Which of 8 crystals that contain carbon has an effective electron mass of 0.42 mₑ, to within 0.03 mₑ? To answer this, the effective electron mass is calculated with PBE in CP2K 2026.2 for one candidate at a time. Earlier calculations provide the band gap for every candidate, as given in the following table.

```
candidate           band gap (eV)
TaGaC2 (R3m)                  0.6
TaBC2 (P6_3mc)                0.3
SiGe3Pb4C8 (I-4m2)            1.1
K2CO3 (C2/c)                  3.8
HfSi6C7 (R3m)                 1.1
Sn2CO6 (C2)                   1.7
Sn2PbC3 (P3m1)                0.4
NaLi3C2O6 (C2/m)              4.0
```

Earlier results for crystals that contain carbon show that those with a larger band gap mostly have a larger effective electron mass, and this guides the choice of candidates.

The search begins with Sn2PbC3, whose effective electron mass is calculated to be 0.04 mₑ. Since the value falls short of the target, the next candidate should have a larger band gap. The choice falls on Sn2CO6 (1.7 eV), which gives 0.41 mₑ. This crystal thus satisfies the criterion, and the search ends here.